The question is which of 14 crystals of space group R3m that contain oxygen has a density of 6.0 g/cm³, within 0.2 g/cm³. I calculated candidates one at a time using MACE-MPA-0+D3(BJ) in MACE.

The candidates, with their known mean atomic mass:

```
candidate,mean atomic mass (u)
BaSrZr2O6,50.34
BaSrHf2O6,67.79
ZrSnPb2O6,72.03
BaSrTi2O6,41.67
LiBrO3,26.97
CSO,20.02
Ca3AsPO8,27.24
SrTiO3,36.70
ScZnAlO4,28.76
ZrTiPb2O6,64.95
MgZn3O4,35.56
InAgPt3O8,71.99
Zn3CdO4,46.57
Hf2SiGeO8,48.81
```

Earlier results for crystals of space group R3m that contain oxygen show that those with a higher mean atomic mass mostly have a higher density. I used this to guide the choice.

I began with ScZnAlO4 and got 4.2 g/cm³. Since the result is below the target, I picked BaSrTi2O6, with a higher mean atomic mass of 41.67 u. Its result is 5.5 g/cm³. The linear estimate from the last two points gives a mean atomic mass of about 46.64 u. Of the remaining crystals, Zn3CdO4 comes closest at 46.57 u, with 5.9 g/cm³. This crystal fits the target within the tolerance, and I stopped the search after three runs.